Which of 9 crystals of space group Pm has a Debye temperature of 160.1 K, within 9.0 K? To answer this, candidates are calculated one after another with PET-OMAD-S in UPET.

The candidates and their known mean atomic masses are listed in the table.

| candidate | mean atomic mass (u) |
|---|---|
| Pd4SiGe3 | 83.96 |
| Mg3CdTe4 | 86.97 |
| GeSn2Pb | 129.31 |
| Ba4I7Cl | 122.76 |
| HfTa3Si4 | 104.21 |
| Sn6Te2Se3S | 103.04 |
| Al8As7P | 48.21 |
| Ga2In2AsN3 | 60.75 |
| Sc2Al3Ga3N8 | 30.76 |

For crystals of space group Pm, earlier results show that a higher mean atomic mass mostly goes with a lower Debye temperature, and the choice of candidates followed this trend.

The first candidate is Sn6Te2Se3S, and its Debye temperature comes out as 209.9 K. Too high, so a crystal with a higher mean atomic mass is tried: HfTa3Si4, at 104.21 u, which gives 376.7 K. The result of HfTa3Si4 goes against the rule of thumb and lies further from the target, so the mean atomic mass does not explain everything. The search continues. Since the value is too high, the next candidate is GeSn2Pb, with a higher mean atomic mass of 129.31 u. Its result is 161.8 K. This crystal is therefore the one the search was looking for.